**Step by step: choosing the pressure for a wanted mean nearest-neighbour distance in Ba3Ti2SnO9 (Cmmm)**

The task was to find the pressure that brought the mean nearest-neighbour distance of Ba3Ti2SnO9 (Cmmm) to 2.162 Å, within 0.002 Å. Each run was a rigid-ion Morse calculation done in LAMMPS. We restricted ourselves to 0, 2.5, 5 and 10 GPa, because no calculations could be carried out at any other setting.

The first run, at 5 GPa, gave 2.142 Å. We were too low at this stage. Since pressure usually brings the atoms closer together, we moved to 0 GPa, on the side that should correct this. That run gave 2.163 Å. The value lay within the tolerance, and the search was complete after two runs.